**Screening crystals that contain beryllium by mean nearest-neighbour distance**

The task is to identify which of 11 crystals that contain beryllium has a mean nearest-neighbour distance within 0.0200 Å of 2.2884 Å, calculating the mean nearest-neighbour distance with PET-OMAD-S in UPET for one candidate at a time. The mean atomic mass of each candidate is known in advance:

| candidate | structure | mean atomic mass (u) |
|---|---|---|
| Be2CdGe2 | P4/nmm | 55.1 |
| BeSO4 | I-4 | 17.5 |
| Be3CdSe2S2 | P3m1 | 45.2 |
| Zn3Be2Se2S3 | R3m | 46.8 |
| Be4Te3Se | P-43m | 62.2 |
| MgBe9Ga2 | P-62m | 20.4 |
| NaBeAs | P6_3/mmc | 35.6 |
| BeHg3SeS3 | R3m | 98.2 |
| Ti2BeRu | P4/mmm | 51.5 |
| Mg2Be4P3N | Cm | 19.2 |
| Be2PtRu | P4/mmm | 78.5 |

Within crystals that contain beryllium, earlier results link a higher mean atomic mass to a larger mean nearest-neighbour distance in most cases. Candidates are chosen with this in mind.

1. The search begins with Be2PtRu, which gives 2.4009 Å.
2. Too high. Next is Be4Te3Se, whose mean atomic mass is lower at 62.2 u. Result: 2.3309 Å.
3. Joining the last two results by a straight line gives a mean atomic mass of roughly 52.3 u. Among those left, Ti2BeRu is nearest at 51.5 u. It yields 2.5986 Å.
4. For Ti2BeRu, the rule of thumb fails: the result moved away from the target. The mean atomic mass alone does not settle the matter, so the search goes on. Since the value is above the target, the next candidate has a lower mean atomic mass: MgBe9Ga2 at 20.4 u, giving 2.2995 Å.

The search therefore ends: this is the crystal sought.